**The bulk modulus of crystals that contain gallium: locating a crystal with a wanted value**

Here it is shown how one of 16 crystals that contain gallium can be found with a bulk modulus within 4.00 GPa of 72.83 GPa. Each calculation is made with MACE-MPA-0 in MACE and covers a single candidate.

For each candidate, the volume per atom has been calculated before. The values are as follows.

```
candidate   structure  volume per atom (Å³)
Ca3GaN3        P4/mmm                 16.49
Y2GaInS6        P-6m2                 24.08
ScGa2N3            Cm                 12.54
Al5GaP3N3        P3m1                 15.17
Hf6GaPb          Pm-3                 21.33
NbGaO4           Cmmm                 11.39
GaAlSb2         F-43m                 29.86
AlGa4BAs6          Cm                 22.06
Mg2GaIn3O8       R-3m                 12.57
Al2GaAsN2        Imm2                 13.94
AlGa6InO12         P1                 11.21
NaGaSi         P4/nmm                 20.92
Ga2In4As5P         Cm                 27.12
GaInCu2O4       P-6m2                 12.95
GaFe2Si         P-6m2                 14.01
GdGa3O6            R3                 11.13
```

The choice of candidates can be guided by earlier results for crystals that contain gallium. In those, the bulk modulus was mostly lower when the volume per atom was larger.

To begin with, the bulk modulus of GaFe2Si is calculated. It is 137.40 GPa.

The value is too high. The next candidate is therefore Y2GaInS6, whose volume per atom of 24.08 Å³ is larger, and 67.37 GPa is found for it.

From the last two results, a straight line suggests a volume per atom of about 23.29 Å³. The candidate closest to this is AlGa4BAs6, with 22.06 Å³, and a value of 69.25 GPa is found.

With this crystal the target is reached, so no further candidates need to be calculated.